This search sought the strain along [111] under uniaxial stress giving Lu3ScSb4 (Pm-3m) a volume per atom of 27.14 Å³, within 0.03 Å³. All runs used r2SCAN with VASP 6.6.1. Runs were possible only at -3, -1.5, 0, +1.5 and +3 %.

A first calculation at 0 % returned 27.43 Å³. It is known that stretching a crystal usually gives it more volume. Because the current value was too high, -3 % was chosen next. It gave 27.15 Å³. As this lay within the tolerance, the search stopped here, having used two runs.